The task is to find, among 12 crystals of space group P4/mmm, one with a longitudinal speed of sound of 4.0 km/s (within 0.2 km/s). Candidates are calculated one by one using PBEsol in the unnamed plane-wave code.

Here is the mean nearest-neighbour distance of each candidate, from earlier calculations.

```
candidate  mean nearest-neighbour distance (Å)
TiGa2Ag                                 2.7738
Ca2Ti2O5                                2.0800
ZrCrCN                                  2.1811
NbCo6Mo                                 2.5065
Ta2IrW                                  2.7596
LaSc2S4Cl                               2.5268
Al2PtIr                                 2.6153
InCu2Au                                 2.7207
Ta3WMo2                                 2.7685
Sn3PbSe3S                               2.9652
La2CuPd                                 3.1143
ZrTaC2                                  2.2617
```

For crystals of space group P4/mmm, the mean nearest-neighbour distance and the longitudinal speed of sound have mostly moved in opposite directions in earlier results. So we pick candidates with that in mind.

1. First up is Ca2Ti2O5, with a longitudinal speed of sound of 7.9 km/s.
2. That is above the target. A crystal with a larger mean nearest-neighbour distance should help, so Ta3WMo2 (2.7685 Å) is next, giving 4.8 km/s.
3. The linear estimate is a mean nearest-neighbour distance of about 2.9462 Å. Sn3PbSe3S, whose mean nearest-neighbour distance is 2.9652 Å, comes nearest and gives 3.9 km/s.

This is the one. No further candidates are needed.